### Which of the crystals that contain sulfur has the maximum zone-centre phonon frequency without LO shift I was after

Which of 11 crystals that contain sulfur has a maximum zone-centre phonon frequency without LO shift of 290.0 cm⁻¹, within 20.0 cm⁻¹? I worked through them one at a time with PBEsol calculations in VASP.

For each candidate, the volume per atom is known from earlier calculations and is shown below.

| candidate | structure | volume per atom (Å³) |
|---|---|---|
| Ag8SO3 | P-42m | 18.93 |
| Mg6TeSO12 | R-3 | 10.36 |
| ZnAl2S4 | spinel | 17.72 |
| LiCSN | R3m | 20.31 |
| Ca2MgSO6 | Fm-3m | 9.84 |
| LiAuS2 | Pnnm | 18.71 |
| ZnCd2SeS2 | P3m1 | 23.97 |
| RbYS2 | R-3m | 26.42 |
| Mg3CdS4 | P-43m | 23.05 |
| Zn2Cd2TeS3 | R3m | 23.93 |
| Ge2SeS | R-3m | 20.24 |

In earlier results for crystals that contain sulfur, the ones with a larger volume per atom mostly had a lower maximum zone-centre phonon frequency without LO shift, which is what I used here.

The first candidate is LiCSN, and its maximum zone-centre phonon frequency without LO shift comes out as 2193.4 cm⁻¹.

This is too high, so a crystal with a larger volume per atom is next: RbYS2, with 26.42 Å³. It gives 268.6 cm⁻¹.

That is too low. The next candidate has a smaller volume per atom. It is ZnCd2SeS2, at 23.97 Å³, and it gives 300.8 cm⁻¹.

So this crystal is the answer, after three runs.